Finding the pressure that gives ZrSi2O6 (C222) the wanted lattice parameter a

Let's find which pressure brings the lattice parameter a of ZrSi2O6 (C222) to 5.1252 Å, within 0.0040 Å. The calculations use r2SCAN in the unnamed plane-wave code. Runs exist for 0, 1.5, 3, 4.5 and 6 GPa. Those are the only settings we can pick from.

The first run, at 0 GPa, gives 5.1623 Å. The current value is too high. It is known that pressure usually shortens the lattice parameters. Following that, the next setting is 1.5 GPa, with a result of 5.1425 Å. A linear estimate from the last two points puts the target near 2.8 GPa. So we go to 3 GPa, the closest available setting, and get 5.1231 Å. This is close enough to the target of 5.1252 Å, and we can stop.